The pressure at which Si7Sn3C2 (P3m1) reaches a target density

To find the pressure for which the density of Si7Sn3C2 (P3m1) is 3.90 g/cm³ (within 0.02 g/cm³), I ran a series of PBEsol calculations in VASP. Only 0, 2, 4, 6 and 8 GPa can be used as settings.

I started at 0 GPa, which gives 3.81 g/cm³.

At this point the result was too low. It is known that pressure raises the density, so the next run used 4 GPa and gave 4.01 g/cm³.

Drawing a straight line through the two most recent results puts the target at roughly 1.8 GPa. The nearest setting I can use is 2 GPa. It gives 3.91 g/cm³.

This is within the tolerance of the target, so I stopped the search here.